To find where the volume per atom of ZnS (wurtzite) equals 18.913 Å³ within 0.040 Å³, we vary the biaxial strain in the (0001) plane and calculate each setting with PBEsol in Quantum ESPRESSO. We compute this quantity only at -3, -2, -1 and 0 %.

A first calculation at 0 % gives 19.173 Å³. So far the value is too high. The known trend that stretching a crystal usually gives it more volume points toward -1 %, and the run there produces 18.911 Å³. This result lies within the tolerance, and the search ends. The runs, interpolated, reach precisely 18.913 Å³ at approximately -0.99 %.